Calculations with LDA in CP2K 2026.2 are used to find which of 11 crystals that contain cadmium has an effective electron mass of 0.142 mₑ. Candidates are taken one by one, and a deviation of up to 0.009 mₑ is accepted. The structures were relaxed with a different method, PBEsol, before these calculations. The table below gives the minimum direct gap of every candidate, taken from earlier calculations.

| candidate | structure | minimum direct gap (eV) |
|---|---|---|
| CdZnS2 | P3m1 | 1.11 |
| In2CdS4 | spinel | 1.06 |
| MgAlGa3CdO8 | R3m | 2.47 |
| MgCdGeSnO6 | R3 | 1.95 |
| MgZnCdO3 | Cm | 0.72 |
| Zn3Cd2SeS4 | R3m | 1.04 |
| MgAl4CdO8 | F-43m | 3.52 |
| MgGa4CdO8 | F-43m | 2.25 |
| Cd4Pb4SeS7 | Cm | 1.52 |
| Zn2Cd2SeS3 | P3m1 | 0.94 |
| Zn4CdS5 | R3m | 1.39 |

For crystals that contain cadmium, earlier results show that the effective electron mass is mostly larger where the minimum direct gap is larger. This helps in choosing which candidate to try. For a start, Zn3Cd2SeS4 is taken. Its effective electron mass is 0.115 mₑ. The result is below the target. A crystal with a larger minimum direct gap is next, CdZnS2 at 1.11 eV, and it gives 0.125 mₑ. The value lies below the target, so the next candidate needs a larger minimum direct gap. Cd4Pb4SeS7, with 1.52 eV, gives 0.698 mₑ. Too high. The search moves to a smaller minimum direct gap and takes Zn4CdS5 (1.39 eV). Its result is 0.146 mₑ. This crystal is the one that was looked for, and the search ends after four runs.